Searching over the biaxial strain in the (0001) plane for a chosen density of MgZnO2 (P3m1)

At what biaxial strain in the (0001) plane does MgZnO2 (P3m1) get a density of 4.16 g/cm³, within 0.01 g/cm³? Calculations with PBE in VASP 6.6.1 answer that. Settings other than -1, 0, +1 and +2 % could not be run, so only those values are covered.

At 0 %, the first calculation comes out at 4.11 g/cm³. The value so far is too low. Since stretching a crystal usually lowers its density, the next setting to try is −1 %, which gave 4.16 g/cm³. With that, the target is met within tolerance and no further runs are needed.